# A target formation energy among crystals that contain hafnium

This section searches 10 crystals that contain hafnium for a formation energy of −1.01 eV/atom, with a tolerance of 0.10 eV/atom. The calculations use PBE in Quantum ESPRESSO 7.5 and proceed candidate by candidate.

The mean nearest-neighbour distance of each candidate has been calculated before. The table that follows reports these results.

| candidate | structure | mean nearest-neighbour distance (Å) |
|---|---|---|
| Sr2HfTiO6 | Fm-3m | 2.1572 |
| Zr7HfN8 | I4/mmm | 2.2859 |
| HfTa5C6 | C2/m | 2.2387 |
| KSrHfBiO6 | F-43m | 2.2528 |
| HfPtSi | half-Heusler | 2.6462 |
| HfNbV4 | R-3m | 2.6735 |
| ZrHfTi2S8 | Pm | 2.4923 |
| Zr2Hf4NbN7 | C2/m | 2.2354 |
| HfTi2NbN4 | Pmm2 | 2.1474 |
| ZrHf2TiO8 | P-42m | 2.0078 |

Earlier results for crystals that contain hafnium show that those with a larger mean nearest-neighbour distance mostly have a higher formation energy. This trend guides the choice of the next candidate. Starting with Sr2HfTiO6, we obtain −3.24 eV/atom. The result falls short of the target. We therefore turn to HfPtSi, whose mean nearest-neighbour distance of 2.6462 Å is larger. Its value is −1.01 eV/atom. This value is close enough to the target of −1.01 eV/atom. The search among the crystals ends here.